We screened 14 crystals of space group Imm2 for a minimum direct gap of 6.1 eV, within 0.2 eV, by calculating one candidate at a time with G0W0@PBE in VASP. The calculations were carried out on structures relaxed with r2SCAN. The following table contains the mean atomic mass of all candidates, which was known in advance.

| candidate | mean atomic mass (u) |
|---|---|
| LaYAl2O6 | 37.8 |
| YScGaN3 | 40.9 |
| HfTiPb2O6 | 73.7 |
| Hf2SiSnO8 | 52.6 |
| SiGe | 50.4 |
| Ga2InAs2P | 72.5 |
| Si2Ge | 42.9 |
| YScAl2O6 | 28.4 |
| In3AsP2 | 80.2 |
| GaIn2P3 | 65.4 |
| Ga3Sb2P | 80.6 |
| Al2GaSb3 | 81.5 |
| Si2Ge3Sn | 65.5 |
| SiGe2SnO8 | 35.0 |

Candidates were chosen according to earlier findings for crystals of space group Imm2, in which a higher mean atomic mass mostly accompanied a smaller minimum direct gap. First, 1.2 eV was obtained for Ga2InAs2P. The result fell short of the target, so a candidate with a lower mean atomic mass was calculated next. For YScAl2O6, with 28.4 u, the result was 6.2 eV. This value fell within the tolerance, so the crystal was accepted and the search was concluded.